**Search over pressure for a target mean nearest-neighbour distance in Hf2Nb2VC5 (R3m)**

This search aimed to find the pressure that brings the mean nearest-neighbour distance of Hf2Nb2VC5 (R3m) to 2.216 Å, within 0.001 Å. All runs used PET-MAD-S 1.6 in UPET 0.3.1. Calculations could be set up at 0, 1.5, 3 and 4.5 GPa and at no other settings.

We started at 0 GPa, which gave 2.225 Å.

Because pressure usually brings the atoms closer together and the last result was too high, the next setting followed directly: 1.5 GPa. Its run gave 2.220 Å.

A linear estimate from the last two runs gave about 2.7 GPa. At 3 GPa, the nearest available setting, the result was 2.216 Å.

This was within the tolerance, so the search ended after three runs.